The aim is to identify, among 8 crystals that contain gallium, a crystal with an effective electron mass of 0.293 mₑ within 0.010 mₑ, calculating the effective electron mass of one candidate after another with PBE in VASP. All structures were first relaxed with PBEsol, and the properties were then calculated on those geometries. Values of the minimum direct gap from earlier calculations are available for all candidates and are shown below.

| candidate | minimum direct gap (eV) |
|---|---|
| Ga6PN5 (P31m) | 1.36 |
| GaInS3 (Cc) | 1.34 |
| ScGaO3 (R32) | 4.03 |
| Sc2AlGaN4 (P4/mmm) | 0.77 |
| GaInS2 (Pmn2_1) | 1.80 |
| Y3ScGa4In4N12 (P3m1) | 1.41 |
| Lu2GaInO6 (P-6m2) | 2.61 |
| BaZrGa2O6 (P4/mmm) | 2.25 |

Earlier results for crystals that contain gallium show that those with a larger minimum direct gap mostly have a larger effective electron mass, and this guides the choice of candidates.

The calculation for Ga6PN5, the first candidate, yields an effective electron mass of 0.154 mₑ. As the result is too low, the search moves to a larger minimum direct gap and takes BaZrGa2O6 (2.25 eV), which comes out at 0.629 mₑ. The last two results, taken on a straight line, point to a minimum direct gap of about 1.62 eV, so GaInS2 is chosen, whose minimum direct gap of 1.80 eV is closest among those left. It gives 0.296 mₑ. With this the result falls inside the tolerance, which identifies the crystal that was looked for.